Which biaxial strain in the (0001) plane gives NiAs (NiAs type) a volume per atom of 14.272 Å³, within 0.020 Å³, is determined here by calculations with PBE in CP2K 2026.2. Runs could be performed at -3, -2, -1 and 0 % and at no other settings.

At 0 %, the first run yields 14.688 Å³.

Here the value was too high, and stretching a crystal usually gives it more volume. The next setting chosen on that basis was -1 %, giving 14.537 Å³.

Drawing a straight line through the last two results puts the target near -2.8 %, so the next run is at -3 %, the closest setting available. It gives 14.260 Å³.

Since this is within the tolerance of the target value, the search was complete after three runs.